For PbBiClO2 (Cmcm), the task is to find the biaxial strain in the (100) plane at which the maximum zone-centre phonon frequency without LO shift equals 532.3 cm⁻¹ to within 1.0 cm⁻¹. The runs below are PBEsol calculations done in VASP. Calculations are available at -3, -2, -1 and 0 % and at no other settings.

The search begins with a run at 0 %, which gives 526.0 cm⁻¹. The first run was made at an extreme setting, and the result was below the target. This leaves settings on one side only. We therefore try -2 % next and obtain 538.5 cm⁻¹. A straight line through the last two runs reaches the target at about -1.0 %. The nearest available setting is -1 %, which gives 533.0 cm⁻¹. That is close enough to 532.3 cm⁻¹, and no further runs are needed.